I want the transverse strain of NiPtRu2 (P4/mmm) to come to -0.7 %, within 0.1 %, and I search for the strain along [100] under uniaxial stress that achieves this with PBEsol calculations in VASP 6.6.1. Keep in mind that the calculations cover just -2.4, -1.2, +1.2 and +2.4 %. Values in between were not computed.

I begin with -2.4 %, which yields 0.9 %.

With the value too high, I look at what we know: a crystal that is stretched in one direction usually shrinks across it. This points me to -1.2 %, and that run gives 0.4 %.

I fit a straight line to the last two runs and read off about +1.4 %. The run at +1.2 %, the nearest available setting, gives -0.4 %.

A straight line through the last two runs reaches the target at about +2.1 %. The nearest setting available is +2.4 %, and it gives -0.7 %.

This meets the target of -0.7 % within the tolerance, and the search stops.

For reference, I collect every run from the steps above in the following table, in the order in which they were made.

```
strain (%),transverse strain (%)
-2.4,0.9
-1.2,0.4
1.2,-0.4
2.4,-0.7
```